Crystals that contain fluorine: search by volume per atom

Which of 11 crystals that contain fluorine has a volume per atom of 13.6 Å³, within 0.3 Å³? We calculate the volume per atom one candidate at a time with PBE+U in VASP.

The table lists the mean atomic mass of each candidate, which is already known.

| candidate | structure | mean atomic mass (u) |
|---|---|---|
| Li2FeNiF6 | P-1 | 24.2 |
| Cs2MnTlF6 | R-3m | 63.9 |
| LiFeAgF4 | Pc | 35.2 |
| Cs4CdNi3F12 | R-3m | 52.4 |
| NiAg2O2F | P-3m1 | 54.2 |
| VAg2OF5 | P3_1 | 42.0 |
| ZnCdF4 | Cmmm | 42.3 |
| Cs3Co2F9 | P6_3/mmc | 49.1 |
| RbNiPbF7 | Cmcm | 48.4 |
| Cs2MnZnF6 | P4/mmm | 50.0 |
| Rb4VCuF8 | P4/mmm | 43.5 |

We choose candidates using a trend from earlier results for crystals that contain fluorine: where the mean atomic mass is higher, the volume per atom is mostly larger.

The first candidate is RbNiPbF7, and its volume per atom comes out as 15.8 Å³. The result is too high. Next comes ZnCdF4, whose mean atomic mass is lower at 42.3 u, and it yields 13.5 Å³. ZnCdF4 gives 13.5 Å³ and so meets the target of 13.6 Å³.